Identification of a crystal with a specified formation energy among crystals that contain titanium

This section describes a search among 15 crystals that contain titanium for a formation energy of −1.67 eV/atom, with a tolerance of 0.09 eV/atom. Calculations are performed with PBE in GPAW 26.7.0, one candidate at a time. The mean atomic mass of each candidate is already known and is listed in the following table.

```
candidate          mean atomic mass (u)
TiNb2N3 (C2/c)                     45.9
TiNbSi4 (F222)                     42.2
TiGe (NiAs type)                   60.2
KTiSeO (Pmm2)                      45.5
Ti3Nb (Amm2)                       59.1
SrTiRu2Si2 (P4mm)                  65.6
Ti4CoNi3Si4 (Pm)                   44.9
TiNbN2 (P3m1)                      42.2
Zr2TiSiO8 (C2/m)                   32.2
HfTiGe2 (Pmn2_1)                   92.9
TiNb2VO8 (C2/m)                    34.4
Ti2NCl (P-6m2)                     36.3
Sr2TiRuO6 (I4/m)                   42.0
SrCaTiSnO6 (I-4)                   39.0
ZrTiN2 (C2/m)                      41.8
```

In earlier results for crystals that contain titanium, the formation energy is mostly higher when the mean atomic mass is higher. The selection of candidates is based on this.

The search starts with Ti4CoNi3Si4, which gives −0.83 eV/atom.

This result is above the target, so a crystal with a lower mean atomic mass is taken next: TiNb2VO8, whose mean atomic mass is 34.4 u. It gives −2.64 eV/atom.

From the last two results, a linear estimate points to a mean atomic mass of roughly 40.0 u. Among those left, SrCaTiSnO6 is closest with 39.0 u. It returns −2.64 eV/atom.

The last result falls short of the target. A candidate with a higher mean atomic mass is therefore calculated: TiNbSi4 (42.2 u), which yields −0.56 eV/atom.

A lower mean atomic mass is sought in the next candidate because the last result lies above the target. This leads to ZrTiN2, with 41.8 u, which gives −1.69 eV/atom.

The search is complete after five runs: ZrTiN2 gives −1.69 eV/atom, which meets the target of −1.67 eV/atom.